Which of 11 crystals that contain oxygen has a minimum direct gap of 2.49 eV, within 0.20 eV? The minimum direct gap is calculated for one candidate at a time with HSE06@PBE in GPAW 26.7.0. All calculations start from geometries previously relaxed with PBE.

The candidates and their mean atomic mass, which is already known, are given below.

<table>
<tr><th>candidate</th><th>structure</th><th>mean atomic mass (u)</th></tr>
<tr><td>ZnTeO4</td><td>P2/c</td><td>42.8</td></tr>
<tr><td>CaZn3Cd2O6</td><td>P3m1</td><td>46.4</td></tr>
<tr><td>NaLiTa2O6</td><td>Cmmm</td><td>48.8</td></tr>
<tr><td>Y2Si2O7</td><td>P2_1/m</td><td>31.5</td></tr>
<tr><td>Mg3HgO4</td><td>Cmmm</td><td>42.2</td></tr>
<tr><td>Ba2ZnMoO6</td><td>Fm-3m</td><td>53.2</td></tr>
<tr><td>MgHfAl2O6</td><td>R32</td><td>35.3</td></tr>
<tr><td>Na2SO4</td><td>Fddd</td><td>20.3</td></tr>
<tr><td>Li2Al2SiGe3O12</td><td>P1</td><td>25.3</td></tr>
<tr><td>TaAg2SbO6</td><td>R-3</td><td>61.4</td></tr>
<tr><td>ZnSiO3</td><td>C2/m</td><td>28.3</td></tr>
</table>

For crystals that contain oxygen, previous results indicate that the minimum direct gap is mostly smaller where the mean atomic mass is higher. The choice of candidates is guided accordingly.

1. The search starts with ZnSiO3, and the result is 4.55 eV.
2. Being too high, the last result points to a higher mean atomic mass. ZnTeO4, with 42.8 u, is calculated next and gives 2.54 eV.

With this result inside the tolerance, the crystal is identified and the search stops.